This brief searches 14 crystals that contain phosphorus for one whose elastic constant C33 is 107.05 GPa, to within 7.00 GPa. Each candidate is calculated in turn with PBE, using Quantum ESPRESSO 7.5.

For each candidate, the volume per atom is already available from earlier calculations.

| candidate | volume per atom (Å³) |
|---|---|
| CuPbPF (P4/mmm) | 19.615 |
| Ga2PN (P-4m2) | 15.966 |
| Al2PN (R3m) | 15.332 |
| AlIn2AsP2 (P3m1) | 25.462 |
| Cs2Rb2PI (R-3m) | 56.134 |
| AlP (wurtzite) | 20.861 |
| BeCdSi2P4 (I-4) | 19.159 |
| Al2InAsP2 (P3m1) | 23.473 |
| ScAlP2 (P3m1) | 23.495 |
| B3PN2 (I-4m2) | 7.726 |
| YGaP2 (P-4m2) | 25.967 |
| Al3SbAsP (P3m1) | 24.649 |
| Ga3As2P (P3m1) | 22.753 |
| CuGePF (P4/mmm) | 15.321 |

For crystals that contain phosphorus, earlier results suggest that the volume per atom and the elastic constant C33 tend to move in opposite directions. Candidates with a larger volume per atom are therefore expected to have a lower elastic constant C33. The search begins with AlP. Its elastic constant C33 is 168.59 GPa. Too high. A larger volume per atom should help, so AlIn2AsP2 (25.462 Å³) comes next and yields 122.99 GPa. A linear estimate based on the last two results points to a volume per atom of about 27.070 Å³, and YGaP2, the nearest remaining candidate at 25.967 Å³, yields 106.77 GPa. That matches the target of 107.05 GPa, so this is the crystal that was sought.